Calculations with PBEsol in Quantum ESPRESSO 7.5 serve to determine the strain along [100] under uniaxial stress at which Ti3VSi4 (Pmmm) reaches a transverse strain of -0.39 %, within 0.09 %. The accessible settings are limited to -2.4, -1.2, +1.2 and +2.4 %, and no intermediate values can be run.

The first run, at -2.4 %, gives 0.88 %.

Because a crystal that is stretched in one direction usually shrinks across it, a value that is too high indicates which side to search next. The choice is +1.2 %, giving -0.45 %.

Here the result falls within the tolerance, which concludes the search.